# Target minimum direct gap for GeN2 (Pa-3): search over the biaxial strain in the (001) plane

The aim is to find the biaxial strain in the (001) plane at which GeN2 (Pa-3) has a minimum direct gap of 2.67 eV, to within 0.01 eV. Calculations use PBEsol in GPAW 26.7.0. Before these calculations, all structures had been relaxed with r2SCAN. Calculations can be done at 0, +0.5, +1 and +1.5 % only.

The first run, at +1 %, gives 2.75 eV.

This is too high. One run does not show which way to go, so a second run is made at +1.5 %. It gives 2.67 eV. The result meets the target of 2.67 eV within the tolerance. The search ends after two runs.